Among 12 crystals that contain oxygen, which one has a band gap of 1.21 eV, within 0.30 eV? To answer this, we calculate the band gap with PBEsol in GPAW, one candidate after another. A prior relaxation with r2SCAN provided the crystal structures. Below, the candidates appear with their known mean atomic mass.

| candidate | mean atomic mass (u) |
|---|---|
| YNbO4 (P-4m2) | 41.0 |
| WO3 (P-42_1m) | 58.0 |
| WS2O (P6/mmm) | 66.0 |
| Ag2O (CdI2 type) | 77.2 |
| BeO (zinc blende) | 12.5 |
| BaSrHfTiO6 (Pmm2) | 54.7 |
| TiVO4 (Pnc2) | 27.1 |
| Si3SnO8 (Fmm2) | 27.6 |
| SiGeO4 (P2_1/c) | 27.5 |
| TaBi2SbO8 (Pmmm) | 70.7 |
| SiO2 (I-42d) | 20.0 |
| ZrTiO4 (P2_1) | 33.8 |

Among crystals that contain oxygen, a higher mean atomic mass mostly goes with a smaller band gap. We use this to guide the search.

The first candidate is TaBi2SbO8. Its band gap comes out as 0.77 eV. The value is too low. A lower mean atomic mass is called for, so WS2O comes next (66.0 u). The result is 0.00 eV. The rule of thumb fails for WS2O. Its result lies further from the target. So the mean atomic mass is only a partial guide, and the search continues. Since the result is too low, the next candidate has a lower mean atomic mass. This is BaSrHfTiO6, at 54.7 u, and it gives 2.46 eV. A straight line through the two latest results suggests a mean atomic mass of about 60.4 u. Since WO3 lies nearest, at 58.0 u, it is calculated next. The value is 1.13 eV. This crystal meets the requirement, and the search ends.